Which strain along [001] under uniaxial stress brings CuSbS2 (Pnma) to the wanted uniaxial stress?

This report tracks a search: we vary the strain along [001] under uniaxial stress for CuSbS2 (Pnma) until its uniaxial stress reaches 0.4 GPa within 0.1 GPa, calculating with PBEsol in VASP. We restrict the search to -1, -0.5, +0.5 and +1 %, since the setup allows runs at these settings only.

The first result is -0.3 GPa, at -0.5 %. The current value is too low, and more stretching needs more tensile stress. The next run therefore uses +0.5 % and returns 0.4 GPa. The result matches 0.4 GPa within the tolerance, and the search stops after two runs.